Question: what biaxial strain in the (001) plane gives NbN (I4_1md) a band gap of 0.32 eV, within 0.01 eV? Runs at several settings with r2SCAN in VASP 6.6.1 answer it. Only the following settings can be run: -2.25, -1.5, -0.75 and 0 %.

The first run, at 0 %, gives 0.50 eV.

First run: extreme setting, value too high. Only the settings on one side remain, so -1.5 % comes next. Result: 0.32 eV.

Since this lies within the tolerance, the setting is accepted and the search ends.